# Finding the pressure that gives NaLaTi2O6 (P4/mmm) a set mean nearest-neighbour distance

Quantum ESPRESSO calculations with PBEsol guide the search. The target is a mean nearest-neighbour distance of 2.071 Å for NaLaTi2O6 (P4/mmm), within 0.002 Å. We vary the pressure. Only a fixed set of settings is available: 0, 2.5, 5, 7.5 and 10 GPa.

We start at 0 GPa. The result is 2.077 Å. Our current result is too high. Because pressure usually brings the atoms closer together, we choose 2.5 GPa next. That run gives 2.068 Å. The target of 2.071 Å sits between the results of 0 GPa and 2.5 GPa, two adjacent settings. Neither is close enough. So the search stops here. The nearer one is 2.5 GPa, which gives 2.068 Å. A straight line between them meets the target at about 1.7 GPa.